We search 11 crystals of space group I4/mmm for a Sommerfeld coefficient of 4.79 mJ/(K²·mol of atoms), within 0.20 mJ/(K²·mol of atoms), with one PBEsol+DMFT calculation in w2dynamics per candidate. The calculations use structures previously relaxed with r2SCAN. The DMFT results are for the paramagnetic state at 600 K. Earlier calculations give the following values of quasiparticle mass enhancement for the candidates.

```
candidate    mass enhancement
Sc2Al4FeGe2               1.1
Zn2Ni5Cu                  1.9
Al2Ni5Pt                  1.7
NbPt2                     1.1
Nb4N3                     1.1
Ta2Mo3                    1.1
W2Mo3                     1.1
Nb3Cu4                    1.2
Sr3Ru2O7                  2.6
CuPd2                     1.1
NiAuSn                    1.4
```

Since earlier results for crystals of space group I4/mmm show that a larger quasiparticle mass enhancement mostly goes with a larger Sommerfeld coefficient, the choice follows this trend.

The search begins with Ta2Mo3, with a Sommerfeld coefficient of 1.45 mJ/(K²·mol of atoms). Too low. The next candidate has a larger quasiparticle mass enhancement: Zn2Ni5Cu, at 1.9, gives 5.35 mJ/(K²·mol of atoms). A linear estimate from the last two results places the target at a quasiparticle mass enhancement of about 1.8. The closest remaining candidate is Al2Ni5Pt, at 1.7, which gives 4.79 mJ/(K²·mol of atoms). This result is within tolerance of the target, so this is the crystal sought.